## Pressure needed to reach a target density in ZnCd3Se4 (Pm)

For ZnCd3Se4 (Pm), the question is which pressure gives a density of 6.0 g/cm³, within 0.1 g/cm³. Calculations with Stillinger-Weber, run in LAMMPS, are used to answer it. Keep in mind that runs exist only for 0, 2, 4 and 8 GPa, so the answer must be one of these settings.

A first calculation at 2 GPa yields 5.8 g/cm³. The value so far is too low. Since pressure raises the density, the next setting to try is 4 GPa, which gives 6.0 g/cm³. This is close enough to 6.0 g/cm³ to stop, after two runs in total.